Biaxial strain in the (0001) plane and the density of MgZn2O3 (R3)

We search for the biaxial strain in the (0001) plane that brings the density of MgZn2O3 (R3) to 4.681 g/cm³ within 0.004 g/cm³, using PBEsol in VASP 6.6.1. The available runs cover 0, +0.8, +1.6 and +2.4 % and no settings in between.

We start at +2.4 % and obtain 4.656 g/cm³.
The current result is too low, and stretching a crystal usually lowers its density. The search therefore tries +0.8 % next and obtains 4.707 g/cm³.
The linear estimate from the last two runs puts the target near +1.62 %. We run the closest setting, +1.6 %, and get 4.679 g/cm³.
The result lies within the tolerance, which ends the search after three runs.